Goal: the biaxial strain in the (0001) plane where Si5Ge2C3 (R3m)'s strain normal to the plane comes to 0.46 %, within 0.06 %. Calculations are done with PBEsol in Quantum ESPRESSO 7.5. We can run the calculation at -1, -0.5, +0.5 and +1 % only.

Start at -0.5 %. The result is 0.29 %. The result is too low. Recall that a crystal that is stretched in a plane usually gets thinner across it. We therefore try -1 % and get 0.48 %. The run at -1 % gives 0.48 %, which meets the target of 0.46 %. Interpolation between the runs puts exactly 0.46 % at about -0.947 %.